Target: a longitudinal speed of sound of 4.481 km/s for InAs (zinc blende), tolerance 0.040 km/s. Variable: share of In replaced by Ga. Calculations: PET-MAD-S 1.6 in UPET. Only the settings 0, 25, 50, 75 and 100 % can be run.

Run 1 at 25 %: 4.158 km/s. Too low. To establish the direction, the next run is at 50 %, which gives 4.305 km/s. A straight line through the last two runs reaches the target at about 80 %. The nearest available setting is 75 %, which gives 4.494 km/s. The target of 4.481 km/s is met within tolerance, and the search stops here.